**Search over pressure for a target minimum direct gap of ZnBeS2 (P-4m2)**

At which pressure does the minimum direct gap of ZnBeS2 (P-4m2) come to 2.92 eV, within 0.01 eV? Runs with PBEsol+D3(BJ) in VASP were made to find out. Runs were possible only at the following settings: 0, 1.5, 3 and 6 GPa.

The first run, at 0 GPa, gave 3.02 eV.

With the first run already at the end of the available settings and its result too high, only one side was left to search. The run at 3 GPa followed and gave 2.96 eV.

The last two runs, joined by a straight line, met the target near 5.0 GPa. The next run used 6 GPa, as near as was available, and gave 2.92 eV.

Target met: 2.92 eV at 6 GPa, after three runs.